We look for a crystal with a mean nearest-neighbour distance of 2.26 Å, within 0.04 Å, among 12 crystals of space group Pm-3m, calculating one candidate after another with PBEsol in GPAW 26.7.0.

The table below gives the mean atomic mass, already known, for each of the candidates.

\begin{tabular}{lr}
\hline
candidate & mean atomic mass (u) \\
\hline
AlNi3C & 43.01 \\
SnPb3S4 & 108.57 \\
RhRu3N & 84.03 \\
ZrHf3N4 & 85.34 \\
HfCo3C & 73.46 \\
Ca3SeC & 42.24 \\
ScCo3C & 46.75 \\
Te & 127.60 \\
Hf3NbN4 & 85.55 \\
ScGa3N4 & 38.77 \\
Fe3NiN & 48.05 \\
Ba3AsN & 100.18 \\
\hline
\end{tabular}

Looking at earlier results for crystals of space group Pm-3m, a higher mean atomic mass generally comes with a larger mean nearest-neighbour distance. This trend, limited to crystals of space group Pm-3m, shapes the search. Beginning with ScCo3C, we obtain a mean nearest-neighbour distance of 2.04 Å. The last result is too low. Going to a higher mean atomic mass means HfCo3C, with 73.46 u, and its result is 2.06 Å. Since the value is below the target, a crystal with a higher mean atomic mass comes next. Hf3NbN4, whose mean atomic mass is 85.55 u, yields 2.24 Å. That settles it: this is the crystal that meets the target of 2.26 Å.